We looked for a crystal among 10 crystals of two elements whose band gap is 2.042 eV, within 0.090 eV, calculating one candidate at a time using TPSS in VASP 6.6.1. Structures were relaxed with LDA first, and the properties were then calculated on those fixed structures with a different method.

The mean atomic mass of every candidate is already known and is listed below.

| candidate | structure | mean atomic mass (u) |
|---|---|---|
| HfO2 | fluorite | 70.16 |
| Si3Ge5 | R3m | 55.93 |
| Ge3N4 | P6_3/m | 39.13 |
| InSn4 | Ccce | 117.93 |
| PdAs2 | C2/c | 85.42 |
| PdSn4 | Ccce | 116.25 |
| SnO2 | fluorite | 50.24 |
| Fe3Co | Cmmm | 56.62 |
| NiW3 | Fm-3m | 152.55 |
| PtSn4 | Ccce | 133.98 |

The choice is guided by earlier results for crystals of two elements. In these, crystals with a higher mean atomic mass mostly have a smaller band gap.

1. The search begins with PdAs2, which gives 0.378 eV.
2. That is too low, so a crystal with a lower mean atomic mass comes next: Ge3N4 (P6_3/m), with a mean atomic mass of 39.13 u. It gives 2.292 eV.
3. The last two results, joined by a straight line, suggest a mean atomic mass of about 45.18 u. The nearest candidate still available is SnO2 at 50.24 u. It gives 0.634 eV.

No match found. The guiding rule and the data gathered point to a mean atomic mass from 39.13 u to 50.24 u, and none of the remaining candidates has one in that interval. Closest so far: Ge3N4 (P6_3/m), with 2.292 eV.